# SiO2 (P6_3/mmc): finding the right share of Si replaced by Ge for a target density

Take SiO2 (P6_3/mmc). Which share of Si replaced by Ge gives it a density of 2.594 g/cm³, to within 0.040 g/cm³? We'll find out by running rigid-ion Morse in LAMMPS. Runs are possible at 0, 25, 50, 75 and 100 %. That's the full list.

At 100 %, the result is 2.784 g/cm³. That's our starting point. Too high at the extreme setting. So we can drop that end and look only the other way. 75 % is next. The result is 2.610 g/cm³. That is close enough to 2.594 g/cm³. The search is done after two runs.